Picking from films that contain germanium by ionisation energy

I look for an ionisation energy of 4.894 eV, within 0.100 eV, among 10 films that contain germanium. The calculations are done with r2SCAN in VASP, one crystal at a time. I should add that the structures themselves were relaxed earlier with PBE, not with the method used for these values.

Earlier calculations give me the band gap for each candidate, as follows.

| candidate | crystal structure | film | band gap (eV) |
|---|---|---|---|
| Ge2SnTeSe2(11-20) | P3m1 | 6.2 Å | 0.8 |
| SnGeSiC(11-20) | P3m1 | 7.5 Å | 0.3 |
| LiGeBO4(100) | I-4 | 11.4 Å | 3.9 |
| Ge3N4(0001) | P6_3/m | 6.2 Å | 1.4 |
| GeO2(0001) | P3_221 | 7.7 Å | 3.1 |
| ZrGeO4(100) | I-4m2 | 7.7 Å | 3.2 |
| Si2Ge2SnC(010) | Cm | 3.7 Å | 0.9 |
| SiGeO4(100) | P-42_1m | 8.7 Å | 3.5 |
| HfGeTe4(110) | Cmc2_1 | 11.5 Å | 0.6 |
| GeSiC2(110) | I-42d | 11.1 Å, H-capped | 2.4 |

I rely on a pattern seen earlier for films that contain germanium: those with a larger band gap mostly show a higher ionisation energy. I start with Ge3N4(0001), whose ionisation energy comes out at 6.449 eV. That is too high, so I turn to a crystal with a smaller band gap: SnGeSiC(11-20), at 0.3 eV. It gives 4.732 eV. A linear estimate from the last two runs gives a band gap of about 0.4 eV. The closest candidate still available is HfGeTe4(110), at 0.6 eV, and it comes out at 4.930 eV. This is close enough to the target of 4.894 eV, so I stop here with this crystal after three runs.